Finding the biaxial strain in the (110) plane that gives TiRu (CsCl type) a chosen strain normal to the plane

Using SevenNet-l3i5 in SevenNet 0.13.0, we vary the biaxial strain in the (110) plane for TiRu (CsCl type) until its strain normal to the plane comes to 1.1 %, within 0.2 %. Runs are possible only at the following settings: -1.6, -0.8, +0.8 and +1.6 %.

Starting at −1.6 %, we get 2.0 %.

Our value is too high. It is known that a crystal that is stretched in a plane usually gets thinner across it. Following that, we try −0.8 % and obtain 1.0 %.

The result lies within the tolerance, and the search is done after two runs.

By interpolation, the setting for exactly 1.1 % is about −0.880 %.